The question is at which biaxial strain in the (100) plane the density of K2ZrWO6 (P4/mmm) reaches 5.58 g/cm³, within 0.01 g/cm³. Calculations with PBE in CP2K answer it. Only the settings -2.4, -1.6, -0.8 and 0 % are available for runs.

The first run is made at 0 %. It gives 5.52 g/cm³. The last result was too low. It follows from physics that stretching a crystal usually lowers its density. The search accordingly proceeds to −0.8 %. The run gives 5.59 g/cm³. This lies within the tolerance. The search ends after two runs.